Question: at which strain along [0001] under uniaxial stress does the transverse strain of MgGeN2 (P3m1) reach 0.340 %, within 0.030 %? Calculations with r2SCAN+D3(BJ) in VASP 6.6.1 answer it. Runs are possible only at -1.6, -0.8, +0.8 and +1.6 %.

We start at +1.6 % and get -0.285 %. With the value too low, the search turns to -0.8 %, because a crystal that is stretched in one direction usually shrinks across it. The run gives 0.159 %. A straight line through the last two runs reaches the target near -1.78 %. The nearest available setting is -1.6 %, which gives 0.330 %. This meets the target of 0.340 % within the tolerance, and the search stops.